## The minimum direct gap of crystals of space group P2/m and the search for a wanted value

The aim of this search is to find which of 12 crystals of space group P2/m has a minimum direct gap of 1.036 eV, within 0.100 eV. The minimum direct gap is calculated with LDA in FLEUR MaX-R8.1 for one candidate at a time. The crystal structures used here had been relaxed beforehand with PBEsol. The mean atomic mass of every candidate is already known and is listed in the following table.

```
candidate	mean atomic mass (u)
FeRuS4	47.5
NaLaMg4P4	38.3
YSc2AlN4	32.7
NaLi2F3	15.6
La4SeSO4	73.1
Si3SnO8	27.6
GaAlN2	31.2
Y2AlInN4	47.0
NaLaMg4As4	55.9
Y2AlGaN4	41.3
NaLaMg4Bi4	109.5
NaLaMg4Sb4	74.6
```

Earlier results suggest a useful rule for crystals of space group P2/m: where the mean atomic mass is higher, the minimum direct gap is mostly smaller. The search followed this rule in choosing candidates.

For Y2AlInN4, the first candidate, the minimum direct gap is 1.499 eV. With the result too high, NaLaMg4As4 is chosen next for its higher mean atomic mass of 55.9 u. It gives 0.853 eV. By a linear estimate from the last two runs, the target lies at a mean atomic mass of about 53.4 u. The calculation for the nearest remaining candidate, FeRuS4 with 47.5 u, gives 1.010 eV. This crystal therefore meets the target of 1.036 eV, and no further candidates need to be examined.